Tuning the band gap of Al2Ga3InAs6 (C2) through the shear strain between [001] and [010]

The aim is to find the shear strain between [001] and [010] at which the band gap of Al2Ga3InAs6 (C2) reaches 1.03 eV within 0.01 eV. Each run uses HSE06@PBE in GPAW. Structure relaxation had been done separately with PBE. Only the settings 0, +1.8, +3.6 and +5.4 % are available for calculation.

At 0 %, the first run yields 1.18 eV.
A value that is too high at the end of the range leaves only one direction open. This was the case for the first run. The next run used +3.6 %. The calculation gave 1.03 eV.
This is within the tolerance. The search is complete.